This search looks for the strain along [100] under uniaxial stress at which the uniaxial stress of Ti4CN (I-4m2) hits −2.9 GPa to within 0.4 GPa, using GFN1-xTB as implemented in tblite. Only -2, -1, +1 and +2 % are available as settings for a run.

At −1 % the result is −1.8 GPa.

The current result is too high. It helps to recall that more stretching needs more tensile stress. Following that, we moved to −2 %, with a result of −3.7 GPa. Between the neighbouring settings −2 % and −1 % the result passes through −2.9 GPa, but neither run lands within the tolerance. The nearest is −2 % with −3.7 GPa. A straight line between the two results puts the crossing at about −1.6 %. No setting is found.